### Which biaxial strain in the (001) plane gives CoIrSiGe (P2_1) the wanted strain normal to the plane

The question is at which biaxial strain in the (001) plane the strain normal to the plane of CoIrSiGe (P2_1) reaches 6.209 %, within 0.500 %. I answered it with PBE calculations in VASP. The set of possible settings is fixed: -3, -1.5, +1.5 and +3 %.

The first run is at +1.5 % and gives −1.890 %.

So far the value is too low. The next setting follows from the fact that a crystal that is stretched in a plane usually gets thinner across it, which points to −3 %. Its result is 6.154 %. That meets the target within the tolerance, and the search ends there.